# A target electron affinity among films that contain chlorine

The task: find one of 9 films that contain chlorine whose electron affinity is 3.867 eV, within 0.100 eV. We calculate candidates one by one with PBEsol in the unnamed plane-wave code. The table below shows the band gap for each candidate, taken from earlier calculations.

| candidate | crystal structure | film | band gap (eV) |
|---|---|---|---|
| Zn6As3BrCl2(10-10) | P31m | 12.3 Å | 0.6 |
| Si3SnCl(100) | – | 13 Å, H-capped, Cl at the surface | 0.7 |
| CuCl(110) | zinc blende | 5.6 Å | 1.4 |
| KClO3(11-20) | R3m | 17.1 Å | 5.1 |
| Cs3Rb3IBr2Cl3(010) | Cmm2 | 8.7 Å | 3.9 |
| K2Na3Cl5(100) | I4/mmm | 8.4 Å | 4.3 |
| BaSrBiCl(110) | P4/mmm | 9.9 Å | 0.3 |
| GaCl2(001) | Pnna | 14.2 Å | 3.6 |
| Cd2H2BrClO2(11-20) | P3m1 | 9.2 Å | 2.6 |

Among films that contain chlorine, a larger band gap mostly goes with a smaller electron affinity, as earlier results show. This guides our next pick.

The first candidate is Cs3Rb3IBr2Cl3(010). Its electron affinity comes out as 1.277 eV.

Below the target. Next comes Si3SnCl(100), with a smaller band gap of 0.7 eV. It gives 5.134 eV.

Fit a straight line to the last two results. The target sits at a band gap of about 1.8 eV. CuCl(110), with 1.4 eV, is the best match left and yields 3.893 eV.

That matches the target of 3.867 eV, and we stop here after three runs.